# How the pressure sets the lattice parameter a of Mg2Sn (antifluorite)

Using GPAW 26.7.0 with LDA, we search for the pressure at which the lattice parameter a of Mg2Sn (antifluorite) comes to 6.59 Å within 0.01 Å. The choice is restricted to the settings 0, 0.5, 1 and 1.5 GPa, since runs are possible at these values only.

Our first run is at 0 GPa and gives 6.66 Å.

It is well established that pressure usually shortens the lattice parameters. With the current value too high, the sensible next choice is 1 GPa, and it yields 6.61 Å.

From a linear estimate based on the last two runs, the target lies at about 1.40 GPa. Running at 1.5 GPa, the nearest available setting, yields 6.59 Å.

At 1.5 GPa the result of 6.59 Å is close enough to 6.59 Å, so we stop here after three runs.